This part looks for a crystal among 15 crystals that contain selenium whose Debye temperature is 113.5 K, with a tolerance of 9.0 K. Candidates are calculated one after the other with PBE, using VASP 6.6.1.

Before the search starts, the mean atomic mass of each candidate is known. The values are given below.

| candidate | mean atomic mass (u) |
|---|---|
| Zn4TeSe3 (P-43m) | 78.3 |
| TlSe (I4/mcm) | 141.7 |
| Sr4SeS3 (Pm-3m) | 65.7 |
| Zn4TeSe2O (P-42m) | 70.4 |
| InSe (Pnnm) | 96.9 |
| CaTiSeO2 (P4/mmm) | 39.8 |
| CdHg3Te2Se2 (Cmm2) | 140.9 |
| Zn3HgSe4 (P3m1) | 89.1 |
| Mg2SeS (P-4m2) | 39.9 |
| K4SeS (P4/mmm) | 44.6 |
| Mg3ZnSe4 (Pm-3m) | 56.8 |
| SnPbSe2 (R-3m) | 121.0 |
| CsKSe3 (Cmc2_1) | 81.8 |
| Pb2SeS (R-3m) | 131.4 |
| In2TeSe (P4/mmm) | 109.1 |

For crystals that contain selenium, previous calculations suggest that a higher mean atomic mass usually goes together with a smaller value of the Debye temperature. The search made use of this trend.

The search starts with Pb2SeS, which gives 209.3 K. The value is too high. The next choice is therefore TlSe, which has a higher mean atomic mass of 141.7 u, and its result is 115.1 K. This result is close enough to the target of 113.5 K, so the search ends with this crystal after two runs.